We search 13 crystals that contain aluminium for a band gap of 2.1 eV, within 0.2 eV, running PBE0 in PySCF on a single candidate at each step. A relaxation with PBE precedes these calculations and supplies the crystal structures. We already know the mean atomic mass of each candidate. The values follow.

```
candidate	mean atomic mass (u)
GaAlAs2 (P-4m2)	62
AlInSbAs (Pmm2)	85
AlIn3As4 (P-43m)	84
AlIn2As2P (I-4m2)	73
Al3Sb2As (P3m1)	67
Al3GaSb2P2 (P-4m2)	57
Al3GaSb2AsP (Pm)	63
AlBN2 (P3m1)	16
InAlSb2 (P-4m2)	96
Al2CdTe4 (I-4)	97
AlInP2 (P-4m2)	51
AlN (wurtzite)	20
InAlN2 (P-4m2)	42
```

For crystals that contain aluminium, earlier results indicate that the mean atomic mass and the band gap mostly move in opposite directions. The search therefore picks candidates by their mean atomic mass. First, we calculate InAlN2 and obtain 2.8 eV. To bring the result down toward the target, we choose a higher mean atomic mass: AlInP2 with 51 u, giving 3.0 eV. The result for AlInP2 increases the distance to the target, against expectation from its mean atomic mass. The search proceeds with other candidates. Since the value is too high, the next choice is Al3GaSb2AsP, with a higher mean atomic mass of 63 u. The calculation returns 1.6 eV. A straight line through the last two results puts the target at a mean atomic mass of about 59 u. Of the remaining candidates, Al3GaSb2P2 comes nearest (57 u) and gives 2.2 eV. This crystal is the one the search looks for, so the search ends here.